Let us find, among 9 crystals that contain gallium, one whose band gap is 1.445 eV within 0.200 eV. We calculate the candidates one by one with HISS in the unnamed plane-wave code.

The candidates and their known mean atomic mass are as follows.

```json
[
  {"candidate": "ScGaO3", "structure": "R-3c", "mean atomic mass (u)": 32.54},
  {"candidate": "Al2Ga4As3P3", "structure": "P3m1", "mean atomic mass (u)": 54.21},
  {"candidate": "Ga6SbAs4P", "structure": "P3m1", "mean atomic mass (u)": 72.56},
  {"candidate": "AlGaBSb3", "structure": "Imm2", "mean atomic mass (u)": 78.80},
  {"candidate": "GaAgO2", "structure": "R-3m", "mean atomic mass (u)": 52.40},
  {"candidate": "YGaO3", "structure": "R-3c", "mean atomic mass (u)": 41.33},
  {"candidate": "AlGaAu2O4", "structure": "R-3m", "mean atomic mass (u)": 69.33},
  {"candidate": "ZnGaCuSe3", "structure": "Cm", "mean atomic mass (u)": 72.59},
  {"candidate": "Ga2Ni9Ge", "structure": "P-3m1", "mean atomic mass (u)": 61.69}
]
```

For crystals that contain gallium, earlier results show the mean atomic mass and the band gap mostly moving in opposite directions, so a higher mean atomic mass suggests a smaller band gap. That guides our choice.

Our first calculation is for Al2Ga4As3P3, and it gives a band gap of 2.186 eV. Since the result exceeds the target, the next candidate has a higher mean atomic mass. This is AlGaAu2O4 (69.33 u), which gives 2.132 eV. Too high a result points to a higher mean atomic mass, and ZnGaCuSe3, at 72.59 u, is calculated next, yielding 1.712 eV. That's above the target. Next is AlGaBSb3, whose mean atomic mass is higher at 78.80 u, and it gives 0.804 eV. At this point the exercise has a clear outcome. Following the rule, the wanted crystal should have a mean atomic mass from 72.59 u to 78.80 u, but no untried candidate lies in that interval. Of the crystals we did compute, ZnGaCuSe3 came nearest, with 1.712 eV. In all, the search took four runs.